There are 10 crystals of space group Pm that contain oxygen to choose from, and the goal is a formation energy of -1.3633 eV/atom within 0.0700 eV/atom. Candidates are calculated in turn with r2SCAN+D3(BJ) in VASP.

For each candidate, the mean nearest-neighbour distance from earlier calculations is as follows.

```json
[
  {"candidate": "CdSn5O6", "mean nearest-neighbour distance (Å)": 2.16},
  {"candidate": "TaNb2VO10", "mean nearest-neighbour distance (Å)": 1.82},
  {"candidate": "ZnSn5O6", "mean nearest-neighbour distance (Å)": 2.13},
  {"candidate": "BaPb3O4", "mean nearest-neighbour distance (Å)": 2.27},
  {"candidate": "CuSn5O6", "mean nearest-neighbour distance (Å)": 2.10},
  {"candidate": "Mg2CdSn5O8", "mean nearest-neighbour distance (Å)": 2.09},
  {"candidate": "Ag2C2SN2O", "mean nearest-neighbour distance (Å)": 1.48},
  {"candidate": "ZnCd2SnO4", "mean nearest-neighbour distance (Å)": 2.05},
  {"candidate": "Li2C2SN2O", "mean nearest-neighbour distance (Å)": 1.44},
  {"candidate": "Au2C2SN2O", "mean nearest-neighbour distance (Å)": 1.45}
]
```

Earlier results for crystals of space group Pm that contain oxygen show that those with a larger mean nearest-neighbour distance mostly have a lower formation energy. That guides the choice of the next candidate. The search begins with BaPb3O4, which gives -1.7208 eV/atom. Too low. The next candidate is ZnSn5O6, whose mean nearest-neighbour distance is smaller at 2.13 Å, and it gives -1.3856 eV/atom. This is close enough to -1.3633 eV/atom, and the search ends here after two runs.